Searching among crystals that contain gallium for a chosen minimum direct gap

Among 14 crystals that contain gallium, is there one whose minimum direct gap comes to 4.73 eV, within 0.20 eV? The minimum direct gap of each candidate is worked out in turn, using PBE0@PBE in GPAW. Each structure had first been relaxed with PBE, a separate method from that used for the calculations themselves.

The mean atomic mass of each candidate is already known, and is listed below.

```
candidate	structure	mean atomic mass (u)
AlGaSbAs	R3m	73.35
Ga2O3	Ia-3	37.49
AlGa3In4N8	P-4	50.47
AlGaIn2O6	P-6m2	42.23
Y2GaInO6	P-6m2	45.83
Ga2PbO4	Cc	58.66
GaBiO4	P3_121	57.12
BaGa2As2	P2_1/c	85.32
Al3GaO6	R-3	24.67
Mg2Ga2O5	P2_1/m	29.78
Al2Ga3InAs6	Cm	68.96
Ga2Te3	Cc	104.45
Al2Ga3InN6	P3m1	38.50
Al5GaInAs7	Cm	60.28
```

Earlier results for crystals that contain gallium show that those with a higher mean atomic mass mostly have a smaller minimum direct gap, which helps to guide the choice.

For BaGa2As2, the first crystal calculated, the minimum direct gap is 2.49 eV. The result falls short, pointing to a crystal with a lower mean atomic mass. We take GaBiO4, at 57.12 u, and obtain 3.11 eV. That is too low, so the next candidate should have a lower mean atomic mass: Ga2O3, with 37.49 u. It gives 4.63 eV. That settles it: this is the crystal that meets the target of 4.73 eV.